Among 11 crystals that contain strontium, which has a density of 6.7 g/cm³? We accept a deviation of 0.1 g/cm³. The density comes from PBE+U calculations in SIESTA 5.4.2, one candidate at a time. As a guide, here is the known mean atomic mass of every candidate.

```
candidate          structure  mean atomic mass (u)
Sr2ZrTiO6             P4/mmm                  41.0
SrCaHf2O6             P4/mmm                  58.1
SrCaTi2O6               Imm2                  31.9
SrCaTi2O6              Fm-3m                  31.9
SrTiO3      cubic perovskite                  36.7
BaSrZrTiO6              Pmmm                  46.0
Sr2HfTiO6              Fm-3m                  49.8
Sr3HfTi2O9            P4/mmm                  45.4
SrCaSn2O6               Imm2                  46.1
Sr2TiPbO6               I4/m                  52.6
Sr2HfTiO6               I4/m                  49.8
```

Earlier results for crystals that contain strontium link the two properties: a higher mean atomic mass usually means a higher density. We use this to choose.

The first candidate is SrCaTi2O6 (Fm-3m). Its density comes out as 4.3 g/cm³. The value is too low. Next comes SrCaHf2O6, whose mean atomic mass is higher, at 58.1 u. It gives 6.9 g/cm³. We need to come down, so we choose Sr2TiPbO6, whose mean atomic mass is lower, at 52.6 u. This gives 6.2 g/cm³. After three runs, no crystal reached the target of 6.7 g/cm³. The results and the search rule point to a mean atomic mass between 52.6 u and 58.1 u. None of the untried candidates falls there. The closest was SrCaHf2O6, with 6.9 g/cm³.